I looked for a crystal with a surface energy of 0.57 J/m², within 0.01 J/m², among 9 films with (001) faces that contain tin, working through them one at a time with PET-OMat-S in UPET.

Earlier calculations give the mean nearest-neighbour distance for every candidate, and I have collected these in the following table.

```
candidate        crystal structure    film  mean nearest-neighbour distance (Å)
Cu3Sn(001)                    Pmmn   9.6 Å                                 2.60
IrSn4(001)                    Ccce   6.3 Å                                 2.65
PdSn4(001)                    Ccce   9.8 Å                                 2.72
MnAl2ReSn2(001)              P-4m2  12.2 Å                                 2.66
SnO2(001)                 P4_2/mnm   6.4 Å                                 2.01
Ni3Sn2Sb2(001)                C2/m   5.1 Å                                 2.55
CuAgAu2Sn2(001)               Immm   6.8 Å                                 2.85
HfSnSe4(001)                I4_1/a  10.3 Å                                 2.66
BaSn(001)                     Cmcm   9.5 Å                                 3.31
```

Among films with (001) faces that contain tin, a larger mean nearest-neighbour distance has mostly gone with a lower surface energy in earlier results, which helped decide which candidate to try. The first candidate was Cu3Sn(001), with a surface energy of 0.76 J/m². Since the result was above the target, I moved to PdSn4(001), with a larger mean nearest-neighbour distance of 2.72 Å, and got 0.56 J/m². That matches 0.57 J/m², so this crystal is the one the search was after.